**Finding a match in minimum direct gap among crystals of space group Pma2**

Among 8 crystals of space group Pma2, I looked for one with a minimum direct gap of 0.54 eV, give or take 0.06 eV. Each candidate was calculated separately with rev-vdW-DF2 in VASP. These are the formation energy values from earlier calculations, one per candidate:

| candidate | formation energy (eV/atom) |
|---|---|
| GeSnS2 | -0.45 |
| Ag2TeO3 | -0.61 |
| GeSnSe2 | -0.34 |
| BaSnO2 | -2.13 |
| CuBiO2 | -0.83 |
| Na2TeO3 | -1.57 |
| BaPbO2 | -2.05 |
| GeSnO2 | -1.33 |

Earlier results for crystals of space group Pma2 show that a higher formation energy mostly goes with a smaller minimum direct gap, so that's a useful guide for picking the next candidate.

1. Starting with GeSnS2, the calculated minimum direct gap is 0.71 eV.
2. That's too high, so next is a crystal with a higher formation energy: GeSnSe2, at -0.34 eV/atom. It gives 0.52 eV.

This one meets the target of 0.54 eV, so the search ends here after two runs.